Biaxial strain in the (010) plane needed to reach a target band gap in Si2N2O (Cmc2_1)

The task is to find the biaxial strain in the (010) plane at which Si2N2O (Cmc2_1) has a band gap of 5.77 eV, to within 0.03 eV. The calculations use LDA in SIESTA. All structures were first relaxed with PBEsol. Only then were the listed properties calculated, with a different method. The data set covers the settings -4.5, -3, -1.5 and 0 % and no others.

The first run, at 0 %, gives 5.12 eV. Run one used an extreme setting and fell short of the target. With only one direction left to try, -3 % came next and gave 5.62 eV. From the last two runs, a linear estimate places the target at roughly -3.9 %. The next run is at -4.5 %, the closest available setting, and yields 5.78 eV. Since this lies within the tolerance, the search is finished.